## Selection of a crystal with a given mean nearest-neighbour distance from crystals of three elements

The task is to find, among 16 crystals of three elements, one whose mean nearest-neighbour distance equals 3.0492 Å within 0.0300 Å. Each candidate is calculated in turn with CP2K at the rev-vdW-DF2 level.

For each candidate, the mean atomic mass is available in advance, as shown below.

```
candidate	mean atomic mass (u)
ZrTiGe2 (R-3m)	71.09
WSiGe (I4mm)	94.85
BaTiO3 (P4mm)	46.64
AlIn4P5 (R3m)	64.11
ZnSnN2 (R3m)	53.03
HfSn3Se8 (P-3m1)	97.20
ScAlPd2 (Heusler)	71.19
Al2PN (P-6m2)	24.74
PtReS4 (P2/m)	84.92
ScTlSe2 (R-3m)	101.82
ZrHfN2 (P4/mmm)	74.43
CsCuCl2 (P4/nmm)	66.84
Pb2SeS (R-3m)	131.36
SiPbC2 (Pmm2)	64.83
Sc2AlAg (F-43m)	56.19
CsCu2Cl3 (Cmcm)	61.06
```

Earlier results for crystals of three elements show that a higher mean atomic mass mostly goes with a larger mean nearest-neighbour distance. This is used to guide the choice of candidates. The first candidate is ZrTiGe2, and its mean nearest-neighbour distance comes out as 2.6415 Å. The value falls short of the target. Next, ScTlSe2 is chosen for its higher mean atomic mass (101.82 u), and 2.8694 Å is obtained. A straight line through the last two results puts the target at a mean atomic mass of about 126.06 u. Of the remaining candidates, Pb2SeS comes nearest (131.36 u) and gives 3.0574 Å. Pb2SeS meets the target with 3.0574 Å, after three runs.